Out of 9 crystals of space group R-3c, I wanted one whose volume per atom came to 32.701 Å³ within 0.900 Å³. I ran PBE calculations in VASP, one candidate after another. Each candidate's mean atomic mass was known in advance and is given here.

| candidate | mean atomic mass (u) |
|---|---|
| InRu3 | 104.5 |
| Bi3Br2 | 157.3 |
| Re | 186.2 |
| In3P2 | 81.3 |
| Pb | 207.2 |
| Cd2Te3 | 121.5 |
| Ir2C3 | 84.1 |
| Ga2O3 | 37.5 |
| Cd2O3 | 54.6 |

I relied on a trend seen in earlier results for crystals of space group R-3c: a higher mean atomic mass mostly came with a larger volume per atom. The search began with InRu3, for which I got 15.901 Å³. Too low, so I moved to a higher mean atomic mass and tried Pb, whose mean atomic mass is 207.2 u. The result was 32.536 Å³. Since that was close enough to 32.701 Å³, this crystal was the one sought.